The question is at which strain along the line at right angles to a shortest lattice vector under uniaxial stress the minimum direct gap of Sc2Te2Se (single layer) reaches 1.090 eV, within 0.006 eV. I answer it with optB88-vdW calculations in CP2K 2026.2. Keep in mind that the setup allows 0, +1, +2 and +3 % and nothing else.

I start at 0 % and get 1.132 eV.

The first run was made at an extreme of the available settings, and the value obtained was too high. Only the settings on one side therefore remain, and +1 % is taken next. It gives 1.091 eV.

This lies within the tolerance, so I stop the search.